The target is a mean nearest-neighbour distance of 2.4855 Å for Co7Cu (C2/m), with a tolerance of 0.0006 Å. The setting varied is strain along [001] under uniaxial stress. Each run is an MEAM calculation in LAMMPS. The settings that can be computed are -1, -0.5, 0, +0.5 and +1 %.

The first calculation is done at -0.5 %. It gives 2.4890 Å. A value that is too high calls for a change of setting. It is known that stretching a crystal usually moves its atoms apart. This points to -1 %. With -1 %, the value is 2.4852 Å. This is within the tolerance of the target. The search ends.